# Which share of Mo replaced by Ti gives MoB2 (P6/mmm) the shear modulus we want

Here's the question. At what share of Mo replaced by Ti does the shear modulus of MoB2 (P6/mmm) reach 177.2 GPa, within 5.0 GPa? We answer it with PBEsol calculations in Quantum ESPRESSO. We can't pick any setting we like. We can run at 0, 33.3, 66.7 and 100 %, and only there.

Start with 33.3 %. It comes out at 194.7 GPa. We're above the target. Which way to move? One run can't say. So we try 66.7 %, and get 250.3 GPa. Wrong direction. We turn around and try 0 %. Result: 174.2 GPa. Close enough to 177.2 GPa. We can stop.

To sum up, here are all the runs in the order we made them.

| share replaced (%) | shear modulus (GPa) |
|---|---|
| 33.3 | 194.7 |
| 66.7 | 250.3 |
| 0 | 174.2 |